Among 8 crystals that contain sulfur, we look for a minimum direct gap of 1.51 eV. Anything within 0.07 eV will do. The minimum direct gap comes from PBEsol+D3(BJ) calculations in PySCF, done for one candidate after another. A note on structures. These were relaxed with PBE+D3(BJ) before the calculations here.

The table below lists the mean atomic mass of each candidate. These values are already known.

```
candidate         mean atomic mass (u)
Bi4Te3Se2S (Pm)                  140.9
Ga8Se5S3 (P3m1)                   65.6
LiS2ClO2 (Imm2)                   23.1
Sn2SeS3 (Cm)                      68.8
In2SeS (P3m1)                     85.2
In8Se5S3 (P3m1)                   88.1
SnS2 (CdI2 type)                  60.9
Al2SeS (P3m1)                     41.2
```

For crystals that contain sulfur, past results show a trend. When the mean atomic mass is higher, the minimum direct gap is mostly smaller. We let this guide the search. First up: LiS2ClO2. We get a minimum direct gap of 2.00 eV. Above the target, so the next candidate should have a higher mean atomic mass. Al2SeS, at 41.2 u, gives 2.26 eV. Al2SeS did not behave as the rule of thumb predicts. Its result lies further from the target. So more than the mean atomic mass is at play. On to the next step. Since the value exceeds the target, the next candidate should have a higher mean atomic mass. This is Sn2SeS3, at 68.8 u, which yields 1.06 eV. A linear estimate gives a mean atomic mass of about 58.4 u. We choose SnS2, whose mean atomic mass of 60.9 u is the closest remaining. The calculation gives 1.47 eV. We have found the crystal we were looking for. The search is over.